**The maximum zone-centre phonon frequency without LO shift across crystals of space group R-3m that contain hydrogen and the search for a desired value**

There are 9 crystals of space group R-3m that contain hydrogen to choose from, and the aim is a maximum zone-centre phonon frequency without LO shift of 1327.8 cm⁻¹, within 30.0 cm⁻¹. Each candidate's maximum zone-centre phonon frequency without LO shift is computed separately at the PET-MAD-S 1.6 level in UPET.

Earlier calculations give the bulk modulus of each candidate, as listed in the table below.

| candidate | bulk modulus (GPa) |
|---|---|
| HfTiH4 | 127.4 |
| ScTiH4 | 108.2 |
| ScHfH4 | 99.9 |
| ScZrH4 | 89.2 |
| AgHF2 | 46.2 |
| CsRbH2 | 11.0 |
| Na2HCl | 22.4 |
| Cs2HF | 15.3 |
| Li2HCl | 31.0 |

Which candidate to try is decided with reference to crystals of space group R-3m that contain hydrogen, for which earlier work shows that a higher bulk modulus is mostly accompanied by a higher maximum zone-centre phonon frequency without LO shift. The calculation for ScHfH4, the first candidate, yields 1395.2 cm⁻¹. As the result exceeds the target, the next candidate should have a lower bulk modulus. ScZrH4, with 89.2 GPa, yields 1336.0 cm⁻¹. This is the crystal that was looked for, and no further candidates need be examined.